Finding the share of O replaced by S at which HfTi3O8 (Cmmm) reaches a chosen formation energy

This part asks at which share of O replaced by S the formation energy of HfTi3O8 (Cmmm) comes to -2.735 eV/atom, with a tolerance of 0.100 eV/atom. To answer this, calculations were run with PBE in GPAW. It should be kept in mind that runs are possible only at 0, 25, 50, 87.5 and 100 %.

The value at 87.5 %, the first setting tried, is -1.419 eV/atom. The value is above the target. Since a single run does not show the direction, a second run at 50 % is needed, and it gives -2.031 eV/atom.

From the last two runs, a straight line would reach the target near 7 %. Since the nearest available setting is 0 %, the next run uses it and gives -3.090 eV/atom. The last two results suggest, using a straight line, that the target lies at about 17 %. The run at 25 %, the nearest available setting, gives -2.452 eV/atom. The target of -2.735 eV/atom lies between the results for 0 % and 25 %, which are neighbouring settings, but neither result is within the tolerance. The closest is 25 %, with -2.452 eV/atom. A straight line between the two results reaches the target at about 14 %.